Finding the biaxial strain in the (010) plane at which WMoO6 (Pmm2) reaches a target volume per atom

We sought the biaxial strain in the (010) plane at which the volume per atom of WMoO6 (Pmm2) reaches 14.548 Å³, within 0.020 Å³, using PBE calculations in VASP. Only the settings 0, +0.5, +1 and +1.5 % are accessible in the present set of runs.

Starting from +1.5 %, we obtain 14.783 Å³. At this stage the result was too high. It is known that stretching a crystal usually gives it more volume, so +1 % was chosen next, giving 14.663 Å³. At +0.5 %, the setting closest to the linear estimate of +0.52 %, the result is 14.544 Å³. This lies within the tolerance, and the search for 14.548 Å³ ended after three runs.